## A search of crystals of two elements for a specified longitudinal speed of sound

Among 11 crystals of two elements, one is sought whose longitudinal speed of sound equals 8.633 km/s within 0.200 km/s. The candidates are calculated one after the other with MACE-MPA-0 in MACE.

For each candidate, the already known mean atomic mass is listed below.

```
candidate           mean atomic mass (u)
FeIr7 (Fm-3m)                      175.2
Ga4Fe (Im-3m)                       66.9
Co2Cu (CdI2 type)                   60.5
CuIr (P4/mmm)                      127.9
InIr3 (Cu3Au type)                 172.9
Ti2N (rutile)                       36.6
GeSn (zinc blende)                  95.7
Ti3Ni5 (Amm2)                       54.6
AlN (rock salt)                     20.5
Ge7C (Cm)                           65.1
MnS (rock salt)                     43.5
```

Among crystals of two elements, the longitudinal speed of sound has in earlier results mostly fallen as the mean atomic mass rises, and the search is guided accordingly.

The first crystal calculated is GeSn, with a result of 3.732 km/s. The result lies below the target. The next choice is therefore Ti2N, whose mean atomic mass of 36.6 u is lower. Its result is 8.516 km/s. This lies within the tolerance, and the crystal is accordingly the one sought.